Objective: the pressure at which TiSe2 (CdI2 type) has a mean nearest-neighbour distance of 2.5219 Å, to within 0.0010 Å. Method: PBE+D3(BJ) as implemented in VASP. Calculations are available only at the following settings: 0, 1.5, 3 and 4.5 GPa.

The first run, at 0 GPa, gives 2.5410 Å.

It is known that pressure usually brings the atoms closer together. As the value so far is too high, the search moves to 1.5 GPa, which gives 2.5307 Å.

Taking the last two results as linear gives about 2.8 GPa for the target. The nearest available setting is 3 GPa, with 2.5214 Å.

The target of 2.5219 Å is thus reached within tolerance after three runs.